Setting the strain along [010] under uniaxial stress to match a wanted volume per atom for AlIn3Bi2Sb2 (Fmm2)

We want to find the strain along [010] under uniaxial stress at which AlIn3Bi2Sb2 (Fmm2) has a volume per atom of 29.702 Å³, give or take 0.004 Å³. The runs use PBE in VASP 6.6.1. The set of settings that can be run is fixed to -2, -1, 0, +1 and +2 %.

Running at 0 % first, we obtain 29.654 Å³. Running +1 % next gives 29.681 Å³. This setting was chosen because the value was too low and stretching a crystal usually gives it more volume. Drawing a straight line through the last two points puts the target near +1.8 %. We run at +2 %, the closest setting we can use, and get 29.701 Å³. The result falls within the tolerance, which completes the search.